## Using biaxial strain in the (0001) plane to adjust the volume per atom of ScGe2BiSe5 (P3m1)

The question is this. At which biaxial strain in the (0001) plane does the volume per atom of ScGe2BiSe5 (P3m1) reach 24.9 Å³, within 0.1 Å³? We answer it with calculations using rev-vdW-DF2 in VASP. Only a fixed set of settings can be run: -1, 0, +1 and +2 %.

Our first run is at 0 %. It yields 25.1 Å³. Here the result is too high. Since stretching a crystal usually gives it more volume, we can tell where to look rather than guess. The next run uses -1 %, and it yields 24.9 Å³. We are now within the tolerance, and the search is complete.